Question: at which thickness of a film with (10-10) faces does the surface energy of CsC8 (P6/mmm) reach 2.76 J/m², within 0.01 J/m²? Calculations with PBEsol in SIESTA answer it. The accessible settings are limited to 4.3, 8.6, 12.9 and 17.2 Å.

The search starts at 12.9 Å, which gives 2.67 J/m². The value is below the target, but one run cannot show the direction. At 17.2 Å the result is 2.65 J/m². The last step went the wrong way. The next run, on the other side, is at 8.6 Å and gives 2.76 J/m². The target 2.76 J/m² is met within the tolerance, and the search ends.